## Adjustment of share of As replaced by P to reach a set lattice parameter c for GaAlAs2 (P-4m2)

For GaAlAs2 (P-4m2), the share of As replaced by P giving a lattice parameter c of 5.729 Å, to within 0.010 Å, was sought through a series of calculations with PET-OMat-S in UPET 0.3.1. Calculations could be carried out only at 0, 25, 50, 75 and 100 %.

A first calculation at 100 % yielded 5.500 Å.

The value from the first run was too low, and that run had already used a setting at the limit of the range. This left settings on one side only. The run with 50 % gave 5.607 Å.

Since the previous step had not gone far enough, the next run went on to 25 %. It gave 5.670 Å.

A linear estimate from the last two runs gave about 2 %, and the calculation was therefore made at 0 %, the nearest setting, yielding 5.733 Å.

This was within the tolerance, and the search ended.